**Screening sheets that contain nitrogen for a target band gap**

We have 14 sheets that contain nitrogen and want the one with a band gap of 5.22 eV, allowing 0.10 eV. The band gap is calculated with r2SCAN in the unnamed code for one candidate at a time. For each candidate, the mean nearest-neighbour distance is known from earlier calculations, as shown in the table.

\begin{tabular}{lr}
\hline
candidate & mean nearest-neighbour distance (Å) \\
\hline
GaN & 1.84 \\
Zr4BrN4Cl3 & 2.31 \\
Sn2BrN & 2.37 \\
Zr8IBrN8Cl6 & 2.32 \\
AlN & 1.79 \\
BN & 1.44 \\
VBiBr2N2 & 2.20 \\
Ga3AlN4 & 1.81 \\
Pb2BrN & 2.45 \\
GaAlN2 & 1.80 \\
Zr4IN4Cl3 & 2.33 \\
Ge2BrN & 2.15 \\
GaAl3N4 & 1.80 \\
Sn2PNCl2 & 2.23 \\
\hline
\end{tabular}

Among sheets that contain nitrogen, earlier results show the band gap mostly falling as the mean nearest-neighbour distance rises: a larger mean nearest-neighbour distance usually means a smaller band gap. This guides the search. The first candidate is Zr8IBrN8Cl6, and its band gap comes out as 2.24 eV. The result is below the target. We therefore pick a crystal with a smaller mean nearest-neighbour distance, BN (1.44 Å), and get 5.23 eV. This is within the tolerance, so this crystal is the one we were looking for.